The band gap of HfSi2SnO8 (I-4m2) as a function of biaxial strain in the (001) plane: locating the target

The question for HfSi2SnO8 (I-4m2) is at which biaxial strain in the (001) plane its band gap reaches 3.711 eV, within 0.010 eV. We are answering it with r2SCAN calculations in VASP. For the geometry, we relied on structures relaxed earlier with PBEsol. For now, the set of settings we can run is limited to -1.5, -1, -0.5 and 0 %.

First up is the run at 0 %, which gives 3.568 eV. A value that is too low from the very end of the range narrows things down to one side. Our next run therefore used -1 %, and it returned 3.711 eV. This is close enough to the target of 3.711 eV, and we stop after two runs.